Calculations with PET-OMAD-S in UPET 0.3.1 are used to find out at which biaxial strain in the (100) plane the minimum optical phonon frequency of TiSi (Cmmm) equals 239 cm⁻¹, within 5 cm⁻¹. Only the following settings are available for runs: -2.4, -1.2, 0, +1.2 and +2.4 %.

A first calculation at 0 % yields 183 cm⁻¹. We are below the target and do not yet know in which direction the value rises, so a second run is made at -2.4 %. It yields 240 cm⁻¹.

We have reached the target of 239 cm⁻¹ within the tolerance, which ends the search. Interpolated between the runs, the value would equal 239 cm⁻¹ at roughly -2.36 %.